The task: find one of 11 crystals that contain nitrogen whose bulk modulus is 184 GPa, within 7 GPa. We calculate candidates one by one with PET-OMat-S in UPET. Here is the formation energy of each candidate, as known from earlier calculations.

```json
[
  {"candidate": "AlN", "structure": "P6_3/mmc", "formation energy (eV/atom)": -1.3520},
  {"candidate": "Hf2NbMo3N6", "structure": "P-62m", "formation energy (eV/atom)": -0.9144},
  {"candidate": "Sc5In2N7", "structure": "C2/m", "formation energy (eV/atom)": -1.3103},
  {"candidate": "Hf2Ti2C3N", "structure": "R-3m", "formation energy (eV/atom)": -1.1671},
  {"candidate": "Mn3GaN", "structure": "Pm-3m", "formation energy (eV/atom)": -0.3413},
  {"candidate": "Hf4Cr2CN", "structure": "P-3m1", "formation energy (eV/atom)": -0.4634},
  {"candidate": "Mn3Co3Ni2N2", "structure": "Pmmm", "formation energy (eV/atom)": -0.1211},
  {"candidate": "Zn4SiGe2SnN8", "structure": "P1", "formation energy (eV/atom)": -0.3240},
  {"candidate": "Ta5MoN6", "structure": "P-6m2", "formation energy (eV/atom)": -1.0506},
  {"candidate": "Zr7HfC3N5", "structure": "Cm", "formation energy (eV/atom)": -1.5270},
  {"candidate": "AlIn2AsN2", "structure": "Pm", "formation energy (eV/atom)": -0.1242}
]
```

Among crystals that contain nitrogen, a higher formation energy mostly goes with a lower bulk modulus, as earlier results show. This guides our next pick.

1. Zn4SiGe2SnN8 goes first. It gives 156 GPa.
2. Too low. Hf4Cr2CN has a lower formation energy, -0.4634 eV/atom. Its result is 160 GPa.
3. A straight line through the last two results puts the target at a formation energy of about -1.2998 eV/atom. Sc5In2N7 comes nearest among those left, with -1.3103 eV/atom. It gives 181 GPa.

This is within the tolerance of the target, and the search stops after three runs.